The aim of this series is to determine at which share of Al replaced by Ga the band gap of InAlN2 (P3m1) reaches 0.971 eV, within 0.030 eV. Calculations with PW91 in PySCF are used to answer this. The geometries were not relaxed in the present calculations. They had been relaxed earlier with LDA. The runs are restricted to 0, 33.3, 66.7 and 100 %, and no other settings are available.

The initial run was made at 66.7 % and produced 0.744 eV.
To determine the direction of change, given that the value is too low, a second run was made at 0 %. It produced 1.148 eV.
A linear estimate from the last two results places the target at about 29 %. The run was made at 33.3 %, the closest setting available, and yielded 0.962 eV.
The search is therefore complete, having required three runs in total.